The question was at which biaxial strain in the (001) plane the density of FeNiB2 (Amm2) reached 7.166 g/cm³, within 0.020 g/cm³. It was answered with PBE calculations in VASP 6.6.1. Runs were available for -2.4, -1.2, 0, +1.2 and +2.4 %, and only for these.

The first run, at 0 %, gave 7.052 g/cm³. It is known that stretching a crystal usually lowers its density. With the value too low, -2.4 % was chosen next and gave 7.257 g/cm³. The straight line through the last two points crossed the target at about -1.3 %. At -1.2 %, the nearest setting, the result was 7.156 g/cm³. The result lay within the tolerance of the target, so no further runs were made.

The table below lists each run described above, in chronological order.

```
strain (%),density (g/cm³)
0,7.052
-2.4,7.257
-1.2,7.156
```